At which biaxial strain in the (0001) plane does the density of GaN (wurtzite) reach 5.77 g/cm³, within 0.01 g/cm³? Calculations with PET-OMat-S in UPET 0.3.1 answer this. Values are available at -1.5, -0.75, 0, +0.75 and +1.5 %. Other settings have no entries.

We start at 0 %. This gives 5.91 g/cm³. The current value is too high. The next setting is +0.75 %, because stretching a crystal usually lowers its density. The result is 5.84 g/cm³.

A linear estimate places the target at about +1.50 %. So the next run is at +1.5 %, which gives 5.77 g/cm³. That is within the tolerance. In total the search took three runs.